We want the pressure that brings the maximum zone-centre phonon frequency without LO shift of Zn2TeS (P3m1) to 301.1 cm⁻¹, with a tolerance of 0.7 cm⁻¹. To find it, we run calculations with PBEsol in VASP 6.6.1 at several settings. The available settings are limited to 0, 0.5, 1 and 2 GPa.

We start at 1 GPa. The result is 304.5 cm⁻¹.

Too high so far. To see which way the value moves, we make a second run at 2 GPa, which gives 311.1 cm⁻¹.

Drawing a straight line through the last two points, we expect the target near 0.48 GPa. We run the closest setting, 0.5 GPa, and get 301.1 cm⁻¹.

That is close enough to the target of 301.1 cm⁻¹, and we can stop.

For reference, here are all the runs from this exercise, in the order they were carried out.

| pressure (GPa) | max. phonon at Γ, no LO shift (cm⁻¹) |
|---|---|
| 1 | 304.5 |
| 2 | 311.1 |
| 0.5 | 301.1 |